Goal: the pressure that brings the mean nearest-neighbour distance of BaTe (rock salt) to 3.41 Å, within 0.01 Å. Each run is a calculation with PBEsol in Quantum ESPRESSO 7.5. The calculations can be set up at 0, 1, 2 and 3 GPa, and at no other settings.

The run at 0 GPa comes out at 3.47 Å.
The value so far is too high. Since pressure usually brings the atoms closer together, the next run moves to 1 GPa, which gives 3.44 Å.
Linearly, the last two runs point to about 2.0 GPa. The run at 2 GPa, as close as the settings allow, gives 3.41 Å.
The result is within the tolerance, so no further runs are needed. The search took three runs in total.